Matching a target elastic constant C13 among crystals of space group R-3m

We search 12 crystals of space group R-3m for one with an elastic constant C13 of 92.66 GPa within 3.00 GPa, calculating the elastic constant C13 with PBEsol in Quantum ESPRESSO for one candidate at a time. Earlier calculations report the mean nearest-neighbour distance of all candidates, and the table below summarises these values.

```
candidate,mean nearest-neighbour distance (Å)
Ca2PI,2.949
RbYS2,2.877
RbLaS2,3.002
RbScS2,2.753
MgPbSe2,2.836
PbSnS2,2.892
ScAuO2,2.045
NaInF4,2.174
NaYO2,2.337
Y3InN4,2.393
Ba2HN,2.798
InAlN2,2.139
```

The choice follows a trend from earlier results for crystals of space group R-3m: those with a larger mean nearest-neighbour distance mostly show a lower elastic constant C13.

Starting with NaYO2, we find an elastic constant C13 of 32.94 GPa.

Being below the target, this points to a crystal with a smaller mean nearest-neighbour distance, and ScAuO2, at 2.045 Å, yields 118.63 GPa.

A linear estimate from the last two points suggests a mean nearest-neighbour distance near 2.133 Å. The closest remaining candidate is InAlN2, at 2.139 Å, giving 93.29 GPa.

This crystal therefore matches the target of 92.66 GPa, and the search stops after three runs.